The question addressed here is which biaxial strain in the (110) plane yields a density of 5.5 g/cm³ for ScZr2C3 (I4/mmm), within 0.1 g/cm³. It is answered by LDA calculations in GPAW 26.7.0. Runs are possible at 0, +1.5, +3 and +4.5 % only, and no other settings were considered.

The initial run is performed at +3 % and gives 5.7 g/cm³. It is known that stretching a crystal usually lowers its density. With the value so far too high, +4.5 % was therefore calculated next, giving 5.5 g/cm³. The result therefore agrees with the target of 5.5 g/cm³ within the tolerance, so no further runs were made. In total, two runs were required.